This entry records a search for the biaxial strain in its plane at which GaInSe2 (single layer) attains a minimum direct gap of 2.703 eV to within 0.010 eV, using HSE06+D3(BJ) in VASP 6.6.1. The geometries are taken from an earlier relaxation carried out with PBEsol. For this question the available runs cover -0.75, 0, +0.75 and +1.5 % only.

The search begins at 0 %, where the result is 2.675 eV. The result is below what is sought. To learn which way the setting should change, a second calculation is done at +0.75 %, which gives 2.507 eV. Moving in that direction took the value further from the target, so the next run is made at -0.75 %, in the opposite direction, and gives 2.708 eV. The result lies within the allowed deviation from the target, so the search ends after three runs.